At which biaxial strain in the (010) plane does the in-plane stress of GaIn4Sb4P (Cm) come to 1.04 GPa, to within 0.20 GPa? This question is addressed through r2SCAN calculations carried out in VASP 6.6.1. Runs are possible at -2, -1, +1 and +2 % and at no other settings.

The initial run was made at −2 % and produced −2.07 GPa. It is established that more stretching needs more tensile stress. Given that the value so far is too low, the next setting to examine is −1 %, and its result is −1.04 GPa. On a straight-line estimate through the last two results, the target lies at about +1.0 %. The next run was therefore made at +1 %, the nearest possible setting, and gave 0.90 GPa. The target of 1.04 GPa is thus reached at +1 %, where the value is 0.90 GPa.